We look for the pressure that gives SiPbP2 (P3m1) a density of 5.20 g/cm³, within 0.05 g/cm³. Each run is an LDA calculation in VASP. Runs were possible at a fixed set of settings only. These were 0, 2, 4 and 8 GPa.

The first run is at 0 GPa. It gives 4.89 g/cm³.

The search tries 4 GPa next and gets 5.43 g/cm³. The reason for this choice is simple. The value was too low, and pressure raises the density.

A linear estimate puts the target at roughly 2.3 GPa. We try 2 GPa, the nearest setting, and get 5.19 g/cm³.

That is within the tolerance, and the search ends.

Below is a list of every run, from first to last.

| pressure (GPa) | density (g/cm³) |
|---|---|
| 0 | 4.89 |
| 4 | 5.43 |
| 2 | 5.19 |